### Finding the pressure that gives GaB5As2N4 (P3m1) a chosen volume per atom

For GaB5As2N4 (P3m1), the volume per atom should reach 10.5 Å³, within 0.1 Å³. The pressure needed is found with GFN1-xTB in tblite. The choice is limited to 0, 2, 4 and 8 GPa, since runs are possible only there.

The search starts at 4 GPa, which gives 10.2 Å³. 0 GPa comes next and gives 11.0 Å³. It was chosen because the value so far is too low and pressure lowers the volume per atom. A linear estimate from the last two runs puts the target near 2.5 GPa. The closest available setting is 2 GPa, which gives 10.5 Å³. This is within the tolerance, so the search ends after three runs.